Using PET-MAD-S 1.6 in UPET, we search for the strain along [110] under uniaxial stress at which the mean nearest-neighbour distance of Sr3SnO (Pm-3m) equals 2.764 Å, give or take 0.002 Å. Since calculations could be done at -3, -2, -1 and 0 % only, the question must be answered among these values.

A first calculation at 0 % yields 2.791 Å.

At present the result is too high. We know that stretching a crystal usually moves its atoms apart, and this points towards -2 %. That setting gives 2.765 Å. Since this is within the tolerance of the target value, the search is complete after two runs.